The question is at which biaxial strain in the (0001) plane the volume per atom of HfW3C2 (P6_3/mmc) reaches 12.992 Å³, within 0.030 Å³. Calculations with vdW-DF-cx in SIESTA answer it. Runs are available only at -2, -1, 0, +1 and +2 %.

The first run, at 0 %, gives 13.296 Å³.
The last result was too high. The next setting was chosen on the side indicated by a known effect. That effect is that stretching a crystal usually gives it more volume. With -2 %, the value is 13.011 Å³.
This value lies close enough to the target of 12.992 Å³. The search is complete.